At what strain along [11-20] under uniaxial stress does the density of PtSn (NiAs type) reach 12.492 g/cm³, within 0.004 g/cm³? Calculations with PBE in VASP answer this. Runs are possible only at -2, -1, 0, +1 and +2 %.

At +2 %, the result is 12.427 g/cm³. The result is too low, and stretching a crystal usually lowers its density. So +1 % is the next setting. It yields 12.455 g/cm³. A linear estimate from the last two points gives about -0.3 %. We run the closest available setting, 0 %, and get 12.477 g/cm³. A straight line through the last two results points to -0.7 %. The nearest setting we can use is -1 %. It gives 12.492 g/cm³. This meets the target, 12.492 g/cm³, within the tolerance. The search took four runs.